Calculations with PET-OMat-S in UPET are used to find the biaxial strain in the (0001) plane at which the minimum optical phonon frequency of Al2PN (P3m1) is 151.92 cm⁻¹, within 1.00 cm⁻¹. Only the settings -2, -1, 0, +1 and +2 % are accessible to the calculations.

The initial run is made at +1 % and yields 146.45 cm⁻¹. This is too low, and a single run does not show in which direction to move. A second run is therefore made at -1 %, giving 151.40 cm⁻¹. Since this is within the tolerance, the search terminates here, having required two runs.